# Screening crystals that contain indium for a given maximum zone-centre phonon frequency without LO shift

Search over 10 crystals that contain indium for a maximum zone-centre phonon frequency without LO shift of 559.92 cm⁻¹, to within 10.00 cm⁻¹. Calculations: PET-OMAD-S in UPET, one crystal at a time.

Previously calculated volume per atom per candidate:

```
candidate          volume per atom (Å³)
In5AsP2N2 (Cm)                    21.37
In2BSb3 (I-4m2)                   28.21
InBAs2 (P-4m2)                    20.09
AlGaIn2Sb4 (Pmm2)                 31.62
Ga3InSb4 (Pmm2)                   29.96
InP (I4/mcm)                      20.10
InTlCu2Se4 (I-4)                  24.59
Al2GaInP4 (R3m)                   21.55
AlInAs2 (R3m)                     25.48
ScAl2In3N6 (P3m1)                 13.57
```

Guide for the search: among crystals that contain indium, the volume per atom and the maximum zone-centre phonon frequency without LO shift have mostly moved in opposite directions in earlier results, a larger volume per atom going with a lower maximum zone-centre phonon frequency without LO shift. Started with InP. Its maximum zone-centre phonon frequency without LO shift comes out at 303.57 cm⁻¹. Going to a smaller volume per atom because the value is too low: ScAl2In3N6, volume per atom 13.57 Å³, result 754.74 cm⁻¹. Result above target. Next candidate InBAs2, whose volume per atom of 20.09 Å³ is larger. It gives 566.04 cm⁻¹. This crystal meets the target of 559.92 cm⁻¹. Search ended after three runs.